**Screening of films with (010) faces that contain arsenic for a prescribed electron affinity**

Among 10 films with (010) faces that contain arsenic, one with an electron affinity of 4.394 eV within 0.040 eV is searched for. Each candidate is calculated in turn with r2SCAN using VASP. Earlier calculations give the following values of band gap for the candidates.

| candidate | crystal structure | film | band gap (eV) |
|---|---|---|---|
| Ga3As2P(010) | Imm2 | 5.9 Å | 0.63 |
| Ga4Sb3As(010) | Cm | 10.6 Å | 0.76 |
| Al2In3As3P2(010) | Cm | 8.3 Å | 1.64 |
| Al4SbAs3(010) | Cm | 10.3 Å | 1.02 |
| Al2AsN(010) | Cm | 7.1 Å | 0.90 |
| CdPbAsP(010) | Cc | 12.9 Å | 0.40 |
| Al2Ga2AsP3(010) | Cm | 7.9 Å | 1.58 |
| LaAsTe(010) | Pnma | 4.1 Å | 0.53 |
| Al2GaAsP2(010) | Imm2 | 5.9 Å | 0.68 |
| AlIn2AsP2(010) | Cm | 8.2 Å | 1.72 |

Among films with (010) faces that contain arsenic, a larger band gap has mostly been found together with a smaller electron affinity in earlier calculations, and the search is guided accordingly.

Al2In3As3P2(010) is calculated first, giving 3.885 eV. The result is too low. Al4SbAs3(010), whose band gap is smaller at 1.02 eV, follows and gives 4.410 eV. This matches 4.394 eV within the tolerance, so the search is concluded with this crystal.